# Identification of a crystal with a specified elastic constant C33 among crystals of space group P-6m2

The search concerns which of 13 crystals of space group P-6m2 has an elastic constant C33 of 452.53 GPa to within 20.00 GPa. Candidates are evaluated one by one using PET-OMAD-S in UPET 0.3.1. For each candidate, the mean nearest-neighbour distance obtained in earlier calculations is summarised in the table below.

| candidate | mean nearest-neighbour distance (Å) |
|---|---|
| Na2ZrWS4 | 2.5670 |
| HfNbN2 | 2.2109 |
| Nb4SeS3 | 2.5131 |
| ScTi6Ta | 2.8638 |
| Ti3MoN4 | 2.1175 |
| HfTiN2 | 2.1664 |
| Cu2AgSn | 2.5301 |
| La2Sc2Si3 | 2.6761 |
| Y2TlP3 | 2.8046 |
| Mg2Cd3Ag3 | 2.9336 |
| BaAlGa | 2.9132 |
| LuMg6Sc | 3.1583 |
| Ti2P4Te | 2.3995 |

The choice of candidates is guided by earlier results for crystals of space group P-6m2, in which those with a larger mean nearest-neighbour distance mostly show a lower elastic constant C33.

The search begins with HfTiN2, for which an elastic constant C33 of 520.16 GPa is calculated.

A larger mean nearest-neighbour distance is sought next because the value is too high, and HfNbN2, with a mean nearest-neighbour distance of 2.2109 Å, gives 458.85 GPa.

The target of 452.53 GPa is thus met by this crystal, and no further candidates were examined.